Among 11 crystals with the zinc-blende structure, we look for one with a transverse speed of sound of 2.18 km/s within 0.08 km/s, calculating candidates one at a time with PET-OMat-S in UPET.

The mean atomic mass of each candidate is already known:

\begin{tabular}{lr}
\hline
candidate & mean atomic mass (u) \\
\hline
GePb & 140 \\
ZnSe & 72 \\
InAs & 95 \\
CdTe & 120 \\
BeSe & 44 \\
NiN & 36 \\
GaAs & 72 \\
YSb & 105 \\
InN & 64 \\
AlSb & 74 \\
AlN & 20 \\
\hline
\end{tabular}

Earlier results for crystals with the zinc-blende structure show that those with a higher mean atomic mass mostly have a lower transverse speed of sound, which guides the choice. We start with CdTe, whose transverse speed of sound comes out as 1.52 km/s. Being too low, the result calls for a lower mean atomic mass. YSb, with 105 u, gives 0.76 km/s. Against the rule of thumb, YSb moved the result away from the target. The mean atomic mass is evidently not the only factor, and the search goes on. Since the result is too low, we turn to a lower mean atomic mass and take ZnSe (72 u). It gives 2.34 km/s. A straight line through the last two points gives a mean atomic mass of about 75 u. We take AlSb, whose mean atomic mass of 74 u is nearest among those left, and obtain 2.63 km/s. The result for AlSb runs against the rule of thumb and lies further from the target, so more than the mean atomic mass matters. We continue. Since the result is too high, we turn to a higher mean atomic mass and take InAs (95 u). It gives 2.22 km/s. It is thus the crystal sought, identified after five runs.